Pressure required for a target mean nearest-neighbour distance in Ti2NbW3N6 (P3m1)

This memo describes a search for the pressure at which Ti2NbW3N6 (P3m1) has a mean nearest-neighbour distance of 2.150 Å, within 0.001 Å. Each run is a calculation with PBEsol in VASP. Only the settings 0, 2.5, 5, 7.5 and 10 GPa can be used for the calculations.

We start at 0 GPa, which gives 2.155 Å. So far the result is too high. It is known that pressure usually brings the atoms closer together, and this points to 5 GPa as the next setting. That run gives 2.145 Å. A straight line through the last two runs reaches the target at about 2.5 GPa. The nearest available setting is 2.5 GPa, which gives 2.150 Å. This is within the tolerance, so the search ends here after three runs.